### Finding the biaxial strain in the (001) plane that gives La2Ti2O7 (Fd-3m) a chosen mean nearest-neighbour distance

The mean nearest-neighbour distance of La2Ti2O7 (Fd-3m) should come to 2.0848 Å, within 0.0010 Å. The question is which biaxial strain in the (001) plane achieves this. Runs with r2SCAN in VASP are used to find out. The search is limited to 0, +1, +2 and +3 %. Runs cannot be made at any other setting.

First run: at 0 %, the value is 2.0648 Å.

The value so far is too low. It is known that stretching a crystal usually moves its atoms apart. The next setting is therefore +1 %. It gives 2.0713 Å.

A linear estimate from the last two runs points to about +3.1 %. The closest setting that can be used is +3 %. The result there is 2.0845 Å.

The result meets the target of 2.0848 Å within the tolerance. The search stops after three runs.